Matching a wanted maximum atomic spin moment within a set of films that contain germanium

The target is a maximum atomic spin moment of 4.2 μB, within 0.1 μB. There are 10 films that contain germanium to choose from. Each is calculated in turn with LDA in CP2K. The crystal structures were relaxed beforehand with another method, PBE.

Earlier calculations give the density of states near the Fermi level of each candidate. The table lists these values.

```
candidate,crystal structure,film,DOS within 0.2 eV of the Fermi level (states/eV per atom)
Co3Ge2(11-20),P-6m2,3.9 Å,1.32
CrGeTe2(10-10),P-3m1,3.6 Å,0.58
Fe2SiGe(100),P2_1,4.6 Å,0.71
Ti4GaSi2Ge(010),–,"10 Å, Ge at the surface",0.90
MnNiGe(11-20),P6_3/mmc,8.2 Å,0.80
Mn2FeGe(100),Ama2,4.2 Å,0.97
TiVGe4(110),F222,8.6 Å,0.66
Fe3Ge(111),Cu3Au type,8.4 Å,0.78
FeGe(10-10),P6/mmm,5.7 Å,0.70
MnNi2Ge(110),Heusler,8.2 Å,0.65
```

For films that contain germanium, earlier results link the density of states near the Fermi level and the maximum atomic spin moment. A higher density of states near the Fermi level mostly means a smaller maximum atomic spin moment. The choice of candidates follows this rule. The first candidate is Fe3Ge(111). Its maximum atomic spin moment comes out at 2.5 μB. This is too low, so the next candidate has a lower density of states near the Fermi level: CrGeTe2(10-10), with 0.58 states/eV per atom. It gives 4.2 μB. This crystal is the one we looked for. The search ends here.